Finding the biaxial strain in the (001) plane that gives MgZnCd6Hg2Te10 (Pm) a chosen density

The aim is to find the biaxial strain in the (001) plane that brings the density of MgZnCd6Hg2Te10 (Pm) to 5.639 g/cm³, to within 0.010 g/cm³. Calculations use PBE in VASP. We can run at -2, -1, 0, +1 and +2 % only.

A first run at −1 % returns 5.785 g/cm³.
So far the result is too high. Given that stretching a crystal usually lowers its density, +1 % is the natural next step, and it gives 5.643 g/cm³.
Since this falls within the tolerance, no further run is needed.